Which of 13 crystals of space group Cm has a band gap of 0.82 eV, within 0.20 eV? The band gap is calculated for one candidate at a time. The calculations use HSE06 in VASP. The crystal structures were relaxed beforehand with PBEsol.

For each candidate, the mean atomic mass is known in advance. It is shown below.

<table>
<tr><th>candidate</th><th>mean atomic mass (u)</th></tr>
<tr><td>Al3AsP2</td><td>36</td></tr>
<tr><td>ZnCdHg2Te4</td><td>136</td></tr>
<tr><td>Si4GeSn</td><td>51</td></tr>
<tr><td>Ge2Bi2Te5</td><td>133</td></tr>
<tr><td>Zn3GeO4</td><td>42</td></tr>
<tr><td>Ba3CdSiGe4</td><td>94</td></tr>
<tr><td>In3Ag3Te5Se</td><td>115</td></tr>
<tr><td>ZrTiO4</td><td>34</td></tr>
<tr><td>CsSrBr3</td><td>92</td></tr>
<tr><td>Ga5As2P3</td><td>59</td></tr>
<tr><td>MgZn2Cd2O5</td><td>46</td></tr>
<tr><td>Ag2HgSnSe3S</td><td>101</td></tr>
<tr><td>MgZn4O5</td><td>37</td></tr>
</table>

Earlier results cover crystals of space group Cm. In them, the band gap is mostly smaller where the mean atomic mass is higher. This helps decide which candidate to try.

1. Start with MgZn2Cd2O5. The calculation gives 1.99 eV.
2. Too high. The next candidate needs a higher mean atomic mass. That is Ga5As2P3, at 59 u. Its result is 2.10 eV.
3. Against the rule of thumb, Ga5As2P3 moved the result away from the target. The mean atomic mass is not the only factor. The search continues. Since the result was above the target, I moved to a higher mean atomic mass and took CsSrBr3 (92 u). This gave 5.48 eV.
4. This step went the wrong way. CsSrBr3 was chosen for its mean atomic mass, but the result moved away. The mean atomic mass alone does not decide. The search continues. As the result exceeds the target, we turn to a crystal with a higher mean atomic mass, namely ZnCdHg2Te4 (136 u), which yields 0.72 eV.

The value lies within the tolerance. The crystal we wanted has been found.